Screening crystals that contain fluorine by mean nearest-neighbour distance

Among 13 crystals that contain fluorine, one with a mean nearest-neighbour distance of 2.7616 Å within 0.0200 Å is the goal. We compute the mean nearest-neighbour distance candidate by candidate with r2SCAN in VASP. The following table gives the known mean atomic mass of all candidates.

| candidate | mean atomic mass (u) |
|---|---|
| CuF (zinc blende) | 41.27 |
| Ca3MgF8 (Pm-3m) | 24.71 |
| NaMnF3 (cubic perovskite) | 26.98 |
| CsRbPdBr5F (Imm2) | 82.59 |
| Hg2IF (I4mm) | 136.77 |
| CdF2 (P3_121) | 50.14 |
| KCdF3 (cubic perovskite) | 41.70 |
| BiF3 (Fm-3m) | 66.49 |
| YOF (P4/nmm) | 41.30 |
| K3MoF6 (Fm-3m) | 32.72 |
| PbBrF (P4/nmm) | 102.03 |
| NaZnCO3F (P-6m2) | 23.91 |
| Ba3CaF8 (Pm-3m) | 50.34 |

Earlier results for crystals that contain fluorine show that those with a higher mean atomic mass mostly have a larger mean nearest-neighbour distance, and this guides the choice of the next candidate. The search starts with K3MoF6, whose mean nearest-neighbour distance comes out at 2.3157 Å. That is too low, so the next candidate has a higher mean atomic mass: CsRbPdBr5F, at 82.59 u. It gives 2.6341 Å. The linear estimate from the two latest results points to a mean atomic mass near 102.56 u. The closest remaining candidate is PbBrF, at 102.03 u, which yields 2.7662 Å. With this result, the search has found the crystal it looks for.